Finding the pressure that gives Nb2SiC (Pmmn) a wanted mean nearest-neighbour distance

At which pressure does the mean nearest-neighbour distance of Nb2SiC (Pmmn) reach 2.226 Å, within 0.002 Å? We answer this with PET-OMAD-S calculations in UPET. Keep in mind that runs can be done at 0, 4, 8, 12 and 16 GPa and nowhere in between.

At 0 GPa, the first result is 2.238 Å. The value is too high. Since pressure usually brings the atoms closer together, the next setting to try is 4 GPa, which gives 2.227 Å. That is close enough to the target of 2.226 Å, and we are done after two runs.